**Screening of crystals that contain scandium for a target formation energy**

Among 16 crystals that contain scandium, a crystal with a formation energy of -1.02 eV/atom ± 0.07 eV/atom is sought. Candidates are calculated one by one with PBE in VASP 6.6.1.

Table: volume per atom of the candidates, from earlier calculations.

| candidate | volume per atom (Å³) |
|---|---|
| Sc2VIr5C2 (P4/mbm) | 13.49 |
| ScMnAu2O4 (P-3m1) | 13.50 |
| Sc2MnFeO6 (Fm-3m) | 10.26 |
| ScZr2HfCu4Si8 (I4mm) | 15.55 |
| YSc4Al2N7 (C2/m) | 11.24 |
| YSc3Ga3N7 (I4mm) | 11.44 |
| ScGa2Au (Heusler) | 17.94 |
| ScNbH2 (Pmmm) | 11.65 |
| ScAlIn2N4 (P3m1) | 14.32 |
| Sc2VC4 (Ibam) | 11.54 |
| ScMnSiGe2 (Cmmm) | 17.16 |
| ScHf2Nb (Pmm2) | 21.56 |
| Sc4Fe7Ge6 (Im-3m) | 14.68 |
| Sc3AlIn2N6 (P3m1) | 14.39 |
| Sc2AlGaO6 (R-3) | 10.58 |
| YScIn2N4 (I4/mmm) | 13.18 |

The selection uses a trend seen in earlier results for crystals that contain scandium: a larger volume per atom mostly comes with a higher formation energy.

The first candidate is Sc2AlGaO6. Its formation energy comes out as -2.88 eV/atom.

The result is too low. ScMnSiGe2, with a larger volume per atom of 17.16 Å³, follows and gives -0.27 eV/atom.

The straight line through the two latest results reaches the target near a volume per atom of 15.27 Å³. The nearest candidate left is ScZr2HfCu4Si8, at 15.55 Å³, which gives -0.48 eV/atom.

From the last two results, a linear estimate places the target at a volume per atom of about 11.41 Å³. The candidate nearest to this is YSc3Ga3N7, with a volume per atom of 11.44 Å³. It gives -1.00 eV/atom.

This is within the tolerance of the target, so this crystal is the one sought.